The task is to find the biaxial strain in the (100) plane that brings the mean nearest-neighbour distance of Si3Ge3N8 (Cc) to 1.7598 Å within 0.0009 Å. I use PBE in the unnamed plane-wave code for each run. For the calculations, I am limited to -1, 0, +1 and +2 %.

At +2 % I obtain 1.7775 Å. So far the value is too high. From physics, stretching a crystal usually moves its atoms apart. I therefore continue with +1 %, and the result is 1.7721 Å.

The straight line through the last two runs crosses the target at about −1.3 %. I therefore calculate at −1 %, the nearest setting, which yields 1.7600 Å. The result lies within the tolerance, and I end the search.